At which pressure does the density of states near the Fermi level of NiIrRu2 (P2/m) come to 1.22 states/eV per atom, within 0.01 states/eV per atom? The search answers this with PBEsol calculations in VASP. Calculations are available only at 0, 5, 10 and 20 GPa.

The search starts at 5 GPa. The result is 1.19 states/eV per atom. The value so far is below the target. The direction of change is not yet known. A second run at 10 GPa gives 1.16 states/eV per atom.

The straight line through the last two points gives 0.0 GPa. The nearest possible setting is 0 GPa. There the value is 1.22 states/eV per atom. This is within the tolerance. The search ends here.